This search looked for the pressure at which AuPdSn8 (C222) had a lattice parameter b of 11.37 Å, within 0.02 Å. All runs used PBE in GPAW 26.7.0. Runs could be carried out only at 0, 2, 4 and 8 GPa.

At 0 GPa, the first calculation gave 11.77 Å. The value at that point was too high. Since pressure usually shortens the lattice parameters, the next run used 4 GPa, which gave 11.54 Å. The last two runs, joined by a straight line, pointed to about 7.0 GPa. The next run was therefore made at 8 GPa, the nearest available setting, and gave 11.38 Å. This was close enough to the target, and we stopped the search at that point.